## Which of the crystals that contain bismuth has the wanted maximum zone-centre phonon frequency without LO shift

We look for a maximum zone-centre phonon frequency without LO shift of 368.38 cm⁻¹, within 20.00 cm⁻¹, among 9 crystals that contain bismuth. Each candidate gets its own MACE-MPA-0 calculation in MACE.

For each candidate, the bulk modulus is known from earlier calculations. The table shows these values.

```
candidate,structure,bulk modulus (GPa)
NiSnBi2O6,R3,103.1
KLiBi2O6,R3,62.8
ScAlBi2O6,R-3,99.6
Al4BiSbAs2,R3m,55.6
Co3Bi2P2,C2/m,59.3
NiBi2,P31m,43.7
Cu2BiCl,R3m,47.5
La2FeBiO6,R-3,93.5
Sc3BBi,Pm-3m,65.2
```

Earlier work on crystals that contain bismuth links bulk modulus to maximum zone-centre phonon frequency without LO shift. A higher bulk modulus mostly comes with a higher maximum zone-centre phonon frequency without LO shift. The choice of candidates follows this.

La2FeBiO6 is calculated first and gives 510.74 cm⁻¹.

Too high. Next comes Sc3BBi, whose bulk modulus is lower at 65.2 GPa. Its result is 356.01 cm⁻¹.

This crystal is the one we were looking for. The search ends after two runs.